Target: a minimum direct gap of 0.4 eV ± 0.1 eV. Candidates: 8 crystals of four elements. Method: revPBE, Elk, one candidate per run. The structures used here come from an earlier relaxation carried out with PBE.

For each candidate the mean atomic mass is known in advance. The table gives these values.

```
candidate   structure  mean atomic mass (u)
KNa2PS4         I-42m                    31
CsBa2AsCl2      P-6m2                    92
KNaTa2O6       P4/mmm                    52
CaYGaO4          I4mm                    38
YGaPbO4          I4mm                    61
CsNaTa2O6      P4/mmm                    61
ZnCdSeS          Pmm2                    72
Al2GaSb2As       P3m1                    74
```

The choice is guided by earlier results for crystals of four elements: in most of them, a higher mean atomic mass is accompanied by a smaller minimum direct gap.

YGaPbO4 is calculated first, giving a minimum direct gap of 1.7 eV. Too high. Moving to a higher mean atomic mass, the search takes Al2GaSb2As, whose mean atomic mass is 74 u, and obtains 0.4 eV. That identifies the crystal in question, and the search stops here.